Sought: the pressure that brings the density of LaB6 (Pm-3m) to 4.92 g/cm³, within 0.02 g/cm³. Each run uses PET-MAD-S 1.6 in UPET 0.3.1. Only the settings 0, 2.5, 5, 7.5 and 10 GPa are available for calculation, and no values in between can be run.

First, 0 GPa: the run gives 4.66 g/cm³. It is known that pressure raises the density. Because the current value is too low, the next run used 2.5 GPa and obtained 4.75 g/cm³. A straight line through the last two runs reaches the target at about 7.2 GPa. The nearest available setting, 7.5 GPa, gives 4.92 g/cm³. That result is within the tolerance, and the search stops after three runs.